Search among crystals of space group Pna2_1 for a target band gap

Among 15 crystals of space group Pna2_1, a crystal is sought whose band gap is 2.18 eV, within 0.10 eV. Each candidate is calculated in turn with PBEsol, using Quantum ESPRESSO 7.5.

Earlier calculations give the formation energy of each candidate, listed below.

```
candidate  formation energy (eV/atom)
CdSb2                          0.0459
NbPO4                         -2.1774
ScGaN2                        -1.1694
GaAlN2                        -1.0704
LiNbO3                        -2.6255
LiGaO2                        -2.0748
ScAlN2                        -1.6153
Zn2NCl                        -0.5264
ScInN2                        -0.9028
MgSiAs2                       -0.2825
CdP2                          -0.1159
NbAsO4                        -2.0714
AlCuO2                        -1.9057
CsAlSiO4                      -2.8582
MgSiSb2                       -0.0155
```

For crystals of space group Pna2_1, previous results indicate that the band gap is mostly smaller where the formation energy is higher. Candidates are chosen accordingly.

Starting with NbAsO4, the result is 2.80 eV.

This is too high, so a crystal with a higher formation energy is taken next: ScAlN2, whose formation energy is -1.6153 eV/atom. It gives 2.51 eV.

From a straight line through the last two points, a formation energy of about -1.0963 eV/atom is expected to meet the target. GaAlN2 comes closest at -1.0704 eV/atom and gives 3.01 eV.

The result for GaAlN2 moved away from the target, contrary to the rule of thumb. The formation energy therefore does not decide the matter alone. The search continues. As the value is above the target, Zn2NCl is tried next, having a higher formation energy (-0.5264 eV/atom). It yields 2.09 eV.

This lies within the tolerance of the target, and the crystal is the one looked for. The search ends after four runs.